Finding a set mean nearest-neighbour distance among crystals of space group P-3m1 that contain antimony

This entry searches 8 crystals of space group P-3m1 that contain antimony for one with a mean nearest-neighbour distance of 2.83 Å, within 0.02 Å. Candidates are calculated one by one with PBE in the unnamed plane-wave code. The mean atomic mass is known for all candidates and is given here.

| candidate | mean atomic mass (u) |
|---|---|
| GaIn2SbAs2 | 95 |
| Mn3In2Co6Sb | 72 |
| Cs3Sb2Br9 | 97 |
| Mn3Al2Co6Sb | 58 |
| AlIn2Sb3 | 104 |
| Mn3Zn2Co6Sb | 64 |
| CaZn2Sb2 | 83 |
| Mn3Ga2Co6Sb | 65 |

The choice follows a trend seen in earlier results for crystals of space group P-3m1 that contain antimony. There, a higher mean atomic mass mostly means a larger mean nearest-neighbour distance.

Starting with AlIn2Sb3 gives a mean nearest-neighbour distance of 2.97 Å. This is too high. The next candidate is GaIn2SbAs2, whose mean atomic mass is lower, at 95 u. It gives 2.83 Å. This is the crystal searched for. The search ends.